# Screening crystals that contain lanthanum for a target maximum zone-centre phonon frequency without LO shift

This page tracks a search through 11 crystals that contain lanthanum for a maximum zone-centre phonon frequency without LO shift of 741 cm⁻¹ within 30 cm⁻¹, with each candidate calculated separately in MACE at the MACE-MPA-0 level. For each candidate, the volume per atom is known from earlier work, and the table below summarises it.

| candidate | structure | volume per atom (Å³) |
|---|---|---|
| La3In | Cu3Au type | 32.7 |
| La2MgHfO6 | R3 | 13.4 |
| LiLaCu4Ge4 | P4mm | 17.8 |
| LaPd3 | Cu3Au type | 19.2 |
| La2YAlO6 | Fm-3m | 13.2 |
| KLaNbBiO6 | F-43m | 15.7 |
| La2Zr3ZnO10 | I-4m2 | 14.7 |
| KLaZr2O6 | I-42m | 14.3 |
| La2LuYO6 | P2_1/c | 15.1 |
| La2YScO6 | P4/mmm | 14.9 |
| KLaTi2O6 | Fm-3m | 12.1 |

The choice is guided by a pattern seen in earlier results for crystals that contain lanthanum: a larger volume per atom mostly comes with a lower maximum zone-centre phonon frequency without LO shift. Starting with La3In, the maximum zone-centre phonon frequency without LO shift is 87 cm⁻¹. Because the result is too low, we choose LaPd3 next, whose volume per atom of 19.2 Å³ is smaller. Its value is 128 cm⁻¹. Below target. A candidate with a smaller volume per atom is taken: KLaTi2O6, volume per atom = 12.1 Å³, giving 826 cm⁻¹. A straight line through the last two results puts the target at a volume per atom of about 13.0 Å³. Of the remaining candidates, La2YAlO6 comes nearest with 13.2 Å³, and it gives 785 cm⁻¹. The target lies below this value. The next crystal should have a larger volume per atom, and KLaZr2O6, at 14.3 Å³, is chosen. Its result is 725 cm⁻¹. This is the crystal we were looking for, so the search ends here, after five runs.